**A target density among crystals of the Cu3Au type**

Here the task is to find, among 13 crystals of the Cu3Au type, a crystal whose density is 10.57 g/cm³, with a tolerance of 0.60 g/cm³. Each candidate is calculated separately with PBEsol, running the unnamed code. The table below lists the mean atomic mass of each candidate, which is already known.

| candidate | mean atomic mass (u) |
|---|---|
| BaRu3 | 110 |
| K3Pd | 56 |
| NiGe3 | 69 |
| LiAl3 | 22 |
| TiCo3 | 56 |
| MnPt3 | 160 |
| HfSi3 | 66 |
| SrPb3 | 177 |
| TiSi3 | 33 |
| YPt3 | 169 |
| Mn3Rh | 67 |
| Ag3Au | 130 |
| Cu3Pd | 74 |

Earlier results for crystals of the Cu3Au type show that those with a higher mean atomic mass mostly have a higher density. I use this to guide my choice.

Starting with LiAl3, I get 2.28 g/cm³.

Too low, then. I move to BaRu3, whose mean atomic mass is higher at 110 u, and get 10.86 g/cm³.

This is close enough to the target of 10.57 g/cm³, so I stop here with this crystal after two runs.